In this part I wanted to find out at which pressure the volume per atom of Ta2Se5 (Cmmm) reaches 26.930 Å³, within 0.090 Å³. To answer this I ran calculations with SevenNet-l3i5 in SevenNet. The settings available to me were 0, 0.5, 1, 1.5 and 2 GPa, and no others.

My first run, at 0 GPa, gave 28.794 Å³. Because pressure lowers the volume per atom, and my value was too high, I tried 0.5 GPa next and obtained 28.259 Å³. To go further in the same direction, I ran 1 GPa next and obtained 27.722 Å³. The last step went the right way but not far enough, so I went further on to 1.5 GPa. This gave 27.287 Å³. A linear estimate from the last two runs put the target at about 1.91 GPa. I could not use that value exactly, so I ran 2 GPa instead and obtained 26.936 Å³. Since this lies within the tolerance, I took it as the final result and stopped.